The task is to find the strain along [001] under uniaxial stress at which Al3InSbP3 (Pmm2) has a band gap of 0.87 eV, within 0.01 eV. The calculations are carried out with LDA in GPAW. The geometries come from an earlier relaxation with r2SCAN. The set of available settings is limited to -1, 0, +1 and +2 %.

The first calculation is made at 0 % and gives 0.85 eV. The result is below the target. To find which way to go, we make a second run at -1 %, which gives 0.87 eV. That is within the tolerance, so the search finishes after two runs.